Step by step: choosing the biaxial strain in the (001) plane for a wanted density in Ti3TaSi4 (Pmmm)

Our goal was a density of 6.43 g/cm³, within 0.01 g/cm³, for Ti3TaSi4 (Pmmm). The question was which biaxial strain in the (001) plane gave this, and we found out by calculation with LDA in VASP. We restricted ourselves to -0.8, 0, +0.8 and +1.6 %, because no calculations could be carried out at any other setting.

We began with a run at 0 %, which gave 6.38 g/cm³.

At this point the value was too low. We knew that stretching a crystal usually lowers its density, so we chose −0.8 % as the next setting, on the side that this pointed to. It gave 6.43 g/cm³.

That was close enough, and the search ended here.